## LiGe2N3 (Cmc2_1): finding the share of Li replaced by Na that gives the wanted volume per atom

We calculate the volume per atom of LiGe2N3 (Cmc2_1) with PET-OMat-S in UPET at several values of the share of Li replaced by Na, and stop when it reaches 12.003 Å³ within 0.060 Å³. We restrict the search to 0, 25, 50, 75 and 100 %, since the setup allows runs at these settings only.

The first result is 11.383 Å³, at 0 %. Because the first run starts at the end of the available range and falls short of the target, the search continues only on the remaining side. Setting 50 % follows and yields 12.036 Å³. This falls within the tolerance, which completes the search in two runs.